The aim is a density of 5.01 g/cm³ (tolerance 0.01 g/cm³) for CaNb2O6 (Pbcn), to be reached by varying the biaxial strain in the (001) plane. Calculations use LDA in VASP 6.6.1. Calculations are available only at -0.75, 0, +0.75 and +1.5 %.

At 0 %, the initial calculation yields 4.95 g/cm³. −0.75 % is chosen next because the value is too low and stretching a crystal usually lowers its density. This run gives 5.00 g/cm³. This lies within the tolerance, and the search ends after two runs.